Finding the strain along [001] under uniaxial stress that gives Sr2TiSnO6 (I4/m) the wanted minimum direct gap

The question here is at which strain along [001] under uniaxial stress the minimum direct gap of Sr2TiSnO6 (I4/m) reaches 2.994 eV, within 0.004 eV. I answer it with calculations using LDA in SIESTA. The setup allows runs at -0.75, 0, +0.75 and +1.5 %, with no settings in between or beyond these.

First run: at 0 %, the value is 3.046 eV.

That is too high. With one run it is not yet clear which way to go, so a second run is made at +1.5 %. It gives 2.996 eV. This meets the target of 2.994 eV within the tolerance, which ends the search.